This search asks which of 10 crystals that contain lanthanum reaches a maximum zone-centre phonon frequency without LO shift of 371.8 cm⁻¹, within 30.0 cm⁻¹. The maximum zone-centre phonon frequency without LO shift is computed for a single candidate at each step, with MACE-MPA-0 in MACE 0.3.16.

Here is the bulk modulus of each candidate, as found in earlier calculations.

| candidate | bulk modulus (GPa) |
|---|---|
| LaSc2S4Br (P4/mmm) | 53.41 |
| LaGd3O6 (Pm) | 116.37 |
| Sr2LaTaP4 (C2/m) | 65.20 |
| LaYNb2O8 (C2) | 120.49 |
| LaNbSi2O8 (I-4m2) | 162.37 |
| LaNdB4C4 (P4/m) | 198.70 |
| La2TiGaO6 (P4/mmm) | 194.69 |
| NaLaTi2O6 (Pmm2) | 143.93 |
| NaLaRu2O6 (Amm2) | 137.40 |
| LaTaSi2O8 (I-4) | 178.99 |

Among crystals that contain lanthanum, a higher bulk modulus has mostly gone with a higher maximum zone-centre phonon frequency without LO shift in earlier results, which helps us decide what to try.

We start with LaNbSi2O8, whose maximum zone-centre phonon frequency without LO shift comes out as 985.7 cm⁻¹. Too high. We move to Sr2LaTaP4, whose bulk modulus is lower at 65.20 GPa, and get 281.8 cm⁻¹. Since the result is below the target, we pick a crystal with a higher bulk modulus, namely LaGd3O6 (116.37 GPa). It gives 535.2 cm⁻¹. After three runs, the search ends without a match. Judging by the results so far and the rule that guided the search, the crystal we want should have a bulk modulus between 65.20 GPa and 116.37 GPa, but none of the untried candidates falls in that range. The closest result came from Sr2LaTaP4, at 281.8 cm⁻¹.